Aim: find the biaxial strain in the (001) plane at which TaTe2 (C2/m) has a density of 9.185 g/cm³, within 0.010 g/cm³. Method: r2SCAN+D3(BJ), run in VASP. No setting other than -1.5, -1, -0.5 and 0 % can be run.

At -1.5 %, the first calculation gives 9.320 g/cm³.

So far the result is too high. It is known that stretching a crystal usually lowers its density. The search therefore moves to -0.5 %, which gives 9.180 g/cm³.

The result is within the tolerance. The search is complete after two runs.